Which of 9 sheets that contain molybdenum has a minimum direct gap of 1.844 eV, within 0.080 eV? Candidates were calculated one at a time with PBEsol in VASP. Values of the mean nearest-neighbour distance from earlier calculations are given below for all candidates.

| candidate | mean nearest-neighbour distance (Å) |
|---|---|
| Mo3Se2S4 | 2.42 |
| CdMoSeO6 | 1.81 |
| W3MoTe8 | 2.71 |
| Mo2Te3Se | 2.61 |
| ZnMoTeO6 | 1.86 |
| Mo2TeS3 | 2.44 |
| Mo2TeSe2S | 2.48 |
| W2MoSe3S3 | 2.43 |
| PtMoTeSe3 | 2.50 |

Previous results for sheets that contain molybdenum indicated that the minimum direct gap mostly fell as the mean nearest-neighbour distance rose, those with a larger mean nearest-neighbour distance having a smaller minimum direct gap. The search followed this.

1. The calculation for W3MoTe8, taken first, gave 1.187 eV.
2. The result was too low. Next came Mo2TeSe2S, with a smaller mean nearest-neighbour distance of 2.48 Å, which gave 1.419 eV.
3. The value was below the target. A smaller mean nearest-neighbour distance was needed, and Mo3Se2S4, at 2.42 Å, gave 1.737 eV.
4. Since the value fell short of the target, ZnMoTeO6, with its smaller mean nearest-neighbour distance of 1.86 Å, was taken next, giving 3.184 eV.

Across four runs, the best result was 1.737 eV, obtained for Mo3Se2S4. The results and the rule guiding the search indicated that the wanted crystal should have a mean nearest-neighbour distance between 1.86 Å and 2.42 Å. Since no untried candidate lay in that range, the search was ended there.